Question: which pressure gives HfSnO4 (P-4m2) a lattice parameter a of 3.4971 Å, within 0.0040 Å? It is answered by runs with PBEsol in VASP. Runs can be done only at 0, 5, 10, 15 and 20 GPa.

To begin, 0 GPa is tried, giving 3.5583 Å.

Known from physics: pressure usually shortens the lattice parameters. With the current value too high, the search moves to 5 GPa and obtains 3.5356 Å.

Drawing a straight line through the last two results puts the target at about 13.5 GPa, so 15 GPa is run next and gives 3.4959 Å.

Since this lies within the tolerance of the target value, no further runs are needed.